The share of Ag replaced by Mg at which the lattice parameter a of AgCl (rock salt) reaches 5.542 Å, within 0.002 Å, is sought here by calculations with r2SCAN in VASP 6.6.1. The settings considered here are restricted to 0, 6.25, 12.5 and 25 %.

A first calculation at 6.25 % gives 5.563 Å.

The result exceeds the target. A second run, at 12.5 %, is needed to establish the direction, and it gives 5.577 Å.

The direction of the previous step was incorrect. At 0 %, on the other side, 5.541 Å is obtained.

The target is thus reached within the tolerance, and the search was completed after three runs.

An exact value of 5.542 Å would correspond, by interpolation between the runs, to roughly 0.28 %.